The question here is at which pressure the band gap of RbI (rock salt) reaches 4.200 eV, within 0.030 eV. I answered it with PBEsol calculations in CP2K. Only a fixed set of settings could be run, namely 0, 1.5, 3 and 4.5 GPa.

The starting point was 0 GPa, where the value came out as 3.677 eV.

At the extreme setting used first, the result came out too low. This left settings on one side only, and the following run, at 3 GPa, gave 4.095 eV.

The direction was correct, the distance not. At 4.5 GPa, further along, the result was 4.194 eV.

This falls within the tolerance, and the search was complete.